Runs with PBEsol in Quantum ESPRESSO determine at which biaxial strain in the (10-10) plane the density of PtPb (NiAs type) equals 15.34 g/cm³, within 0.01 g/cm³. We can run calculations only at -1, -0.5, 0, +0.5 and +1 %.

The search begins at 0 %, with a result of 15.32 g/cm³. The value so far is too low. Since stretching a crystal usually lowers its density, the search moves to −1 %, which gives 15.44 g/cm³. Between −1 % and 0 % the result crosses the target, so we run at −0.5 % and get 15.38 g/cm³. The target of 15.34 g/cm³ lies between the results for −0.5 % and 0 %, which are neighbouring settings, but neither result falls within the tolerance. The closest is 0 %, with 15.32 g/cm³. A straight line between the two results reaches the target at about −0.17 %.